**Screening crystals of space group I-4 by elastic constant C13**

We look for a crystal among 9 crystals of space group I-4 with an elastic constant C13 of 57.95 GPa. A deviation of up to 4.00 GPa is accepted. Each candidate is calculated separately with UPET at the PET-MAD-S 1.6 level.

For each candidate, the mean nearest-neighbour distance is known from earlier calculations. The table lists these values.

| candidate | mean nearest-neighbour distance (Å) |
|---|---|
| CsLiTeO4 | 2.022 |
| Si4SnC5 | 1.918 |
| MgCd4S5 | 2.496 |
| LiAlGeO4 | 1.796 |
| ZnCdCl4 | 2.308 |
| HfSi4C5 | 1.911 |
| Ca2WMoO8 | 1.893 |
| BaCdW2O8 | 1.916 |
| AlGaAg2Te4 | 2.676 |

In earlier results for crystals of space group I-4, candidates whose mean nearest-neighbour distance is larger mostly have an elastic constant C13 that is lower. We rely on this when choosing.

First up is AlGaAg2Te4, with an elastic constant C13 of 38.28 GPa.

Below target. The next choice is MgCd4S5, with a smaller mean nearest-neighbour distance of 2.496 Å. Its result is 55.04 GPa.

The result is close enough to the target. So this crystal is the one we wanted.